At what biaxial strain in its plane does CdI2 (single layer) have a film height of 3.48 Å, within 0.01 Å? This is determined by calculation, using SevenNet-0 in SevenNet. Calculations can only be run at the following settings: -2, -1, 0, +1 and +2 %.

We began at 0 %, which gives 3.44 Å.

The value is below the target. With only one point the direction is unknown, so we tried −1 %, which gives 3.48 Å. The value falls within tolerance, which concludes the search after two runs.